The search covers 13 crystals that contain oxygen and looks for a density of 4.651 g/cm³ within 0.200 g/cm³. Each candidate is calculated in turn with RPBE+D3 in VASP 6.6.1.

Each candidate is listed with its known mean atomic mass:

| candidate | structure | mean atomic mass (u) |
|---|---|---|
| MgSnO2 | P4mm | 43.75 |
| AlInO3 | R3 | 37.96 |
| SnO2 | P3_221 | 50.24 |
| SiO2 | rutile | 20.03 |
| SnSiO4 | C2 | 35.13 |
| Si3GeO8 | Immm | 23.74 |
| BiBrO | P4/nmm | 101.63 |
| SiGeO4 | C2 | 27.45 |
| SrSnO3 | cubic perovskite | 50.87 |
| Mg3ZnO4 | R-3m | 25.29 |
| BiIO | P4/nmm | 117.29 |
| SnO2 | P6_222 | 50.24 |
| Al2GaInO6 | R3 | 33.45 |

Among crystals that contain oxygen, earlier results show that a higher mean atomic mass mostly goes with a higher density. This guides the choice of candidates.

1. The search starts with Mg3ZnO4, whose density comes out as 4.313 g/cm³.
2. Next, with a higher mean atomic mass: SnSiO4 (35.13 u), giving 3.279 g/cm³.
3. For SnSiO4, the result moved the wrong way despite its mean atomic mass, so the rule of thumb is not exact. The search goes on. Since the value is too low, the next candidate is SrSnO3, whose mean atomic mass is higher (50.87 u). Result: 6.005 g/cm³.
4. The last two results give a linear estimate of about 43.05 u for the mean atomic mass, so MgSnO2, at 43.75 u, is next. It gives 4.272 g/cm³.
5. This is too low, so the next candidate has a higher mean atomic mass: SnO2 (P3_221), with 50.24 u. It gives 4.798 g/cm³.

SnO2 (P3_221) meets the target with 4.798 g/cm³.